Search over thickness of a film with (11-20) faces for a target ionisation energy of Al2AsP (P3m1)

Which thickness of a film with (11-20) faces gives Al2AsP (P3m1) an ionisation energy of 5.51 eV, within 0.02 eV? Runs with PBEsol in GPAW settle it. You can run the calculation at 3.9, 7.9, 11.8 and 15.7 Å, but at no other setting.

The run at 15.7 Å comes first and returns 5.43 eV. An extreme setting was tried first. Its result falls short of the target, which leaves settings on one side only. Next: 11.8 Å, with 5.52 eV. The result is close enough to 5.51 eV, and the search ends here.